# Finding the biaxial strain in the (001) plane at which MnCoNiPt (Pmmm) reaches a target density of states near the Fermi level

The question is at what biaxial strain in the (001) plane the density of states near the Fermi level of MnCoNiPt (Pmmm) equals 1.049 states/eV per atom, give or take 0.008 states/eV per atom. Each run is a PBE calculation in VASP. The structures come from an earlier relaxation with PBEsol. Calculations can be done at -1.5, 0, +1.5 and +3 % and at no other setting.

We start at 0 % and get 1.073 states/eV per atom. The value is above the target. To see which way the setting acts, we try -1.5 % and get 1.052 states/eV per atom. Good enough. The search is finished.